Calculations with r2SCAN in VASP are used to find the pressure at which VMoSi3Ge (Amm2) has a lattice parameter a of 4.511 Å, to within 0.002 Å. No settings other than 0, 1.5, 3 and 4.5 GPa were considered in the runs.

The search is started at 3 GPa, which gives 4.499 Å.
So far the value is too low. 1.5 GPa is tried next, since pressure usually shortens the lattice parameters. It gives 4.511 Å.
This result lies within the tolerance, so no further runs are made.